Adjusting share of Pt replaced by Cu to reach a target volume per atom in CoPtO2 (R-3m)

Target: a volume per atom of 10.035 Å³ for CoPtO2 (R-3m), within 0.020 Å³. Setting varied: share of Pt replaced by Cu. Method: r2SCAN in VASP. Only the settings 0, 25, 50, 75 and 100 % can be used here, so any value in between has to be judged from these runs.

Starting at 25 %, we obtain 10.143 Å³. That is too high, and a single run does not tell us which way to move. A second run at 75 % gives 9.925 Å³. The last two runs suggest, by a straight line, a setting of about 50 %. At 50 %, the closest available, the result is 10.032 Å³. That result is close enough to the target, and the search ends.